Among 8 films that contain oxygen, we want one with a minimum direct gap of 1.070 eV, accepting a deviation of up to 0.100 eV. The candidates are run one by one with PBE+D4 in CP2K. Previous calculations supply the mean nearest-neighbour distance of each candidate. They are summarised in the following table.

| candidate | crystal structure | film | mean nearest-neighbour distance (Å) |
|---|---|---|---|
| Al2O3(0001) | R-3c | 4.3 Å | 1.742 |
| Bi2SeO2(101) | I4/mmm | 7.5 Å | 2.344 |
| Bi2TeO2(101) | I4/mmm | 7.7 Å | 2.395 |
| ZnO(10-10) | – | 8 Å, O at the surface | 1.919 |
| CaSO4(110) | F-43m | 12.0 Å | 1.625 |
| MgO(11-20) | P6_3/mmc | 5.2 Å | 2.001 |
| KBrO3(11-20) | R3m | 14.8 Å | 1.931 |
| Li2In2S3O(11-20) | – | 8 Å, O at the surface | 2.210 |

Earlier results for films that contain oxygen show that those with a larger mean nearest-neighbour distance mostly have a smaller minimum direct gap. We use this to guide the choice of candidates.

The search begins with MgO(11-20), with a minimum direct gap of 2.877 eV.

The target lies lower, so we went to a crystal with a larger mean nearest-neighbour distance: Bi2TeO2(101), at 2.395 Å, which gives 1.102 eV.

This crystal meets the target within the tolerance, so no further candidates were needed after two runs.